The target is a Fermi velocity of 3.73 ×10⁵ m/s for TaCoRhRu (Pmmm), within 0.01 ×10⁵ m/s. We calculate with PBEsol in VASP 6.6.1 to locate the strain along [010] under uniaxial stress that gives it. Runs are available at -3, -1.5, 0, +1.5 and +3 % and at no other setting.

A first calculation at 0 % gives 3.84 ×10⁵ m/s.

Since the value exceeds the target and one run gives no direction, we add a run at +3 %. It returns 3.73 ×10⁵ m/s. This falls inside the tolerance, and no further run is needed.